**A target density among crystals of space group Imma**

I have 14 crystals of space group Imma to choose from and want one with a density of 7.5 g/cm³, within 0.4 g/cm³. The density is calculated with PET-OMat-S in UPET 0.3.1, candidate by candidate.

The table below gives the mean atomic mass of each candidate, which is known in advance.

```
candidate  mean atomic mass (u)
MnRu                         78
LiMg2O4                      17
CoPd                         83
Li2NiP2O7                    21
PdWS4                        70
GeSeS                        61
AgAu                        152
Si2Ge                        43
TbAl4                        53
AlCoCu                       50
LaAlRu                       89
GdFePt                      136
BaHfTi2O7                    48
Li2PtP2O7                    32
```

Among crystals of space group Imma, a higher mean atomic mass mostly goes with a higher density, as earlier results show. This tells me which candidate to try.

For TbAl4, the first crystal I calculate, the result is 4.6 g/cm³.

The value falls short of the target, so I move to LaAlRu, whose mean atomic mass of 89 u is higher. The calculation gives 7.3 g/cm³.

The search ends with LaAlRu, whose value of 7.3 g/cm³ meets the target of 7.5 g/cm³.